# Finding a suitable density among crystals that contain indium

The question addressed here is which of 14 crystals that contain indium reaches a density of 9.4 g/cm³, allowing a deviation of 0.2 g/cm³. Candidates were calculated singly with PET-OMAD-S in UPET 0.3.1.

The known mean atomic masses of the candidates are as follows.

| candidate | mean atomic mass (u) |
|---|---|
| Ga2InSbP2 (Imm2) | 73.00 |
| InB3Sb4 (R3m) | 79.29 |
| Mg5In (P-62m) | 39.39 |
| AlInSbP (Cm) | 73.63 |
| InAu (P4/mmm) | 155.89 |
| In4Bi3Sb (P-43m) | 151.00 |
| Al2In2As3P (Amm2) | 67.42 |
| ZrHfIn2 (P2_1/m) | 124.84 |
| AlIn2Sb2As (Imm2) | 95.84 |
| GaIn2BAs4 (I-4) | 76.23 |
| AlGa2In2Sb5 (Imm2) | 100.49 |
| Al2InSb2As (P3m1) | 81.20 |
| InBi (P4/mmm) | 161.90 |
| ScInHgC2 (P-4m2) | 76.88 |

Among crystals that contain indium, a higher mean atomic mass has in earlier results mostly gone together with a higher density, and the search makes use of this.

For GaIn2BAs4, the first candidate, the calculated density is 5.7 g/cm³.

As the result falls short of the target, the search moves to a higher mean atomic mass. The next candidate, ZrHfIn2 (124.84 u), yields 9.4 g/cm³.

This is the crystal that was looked for, and the search concludes after two runs.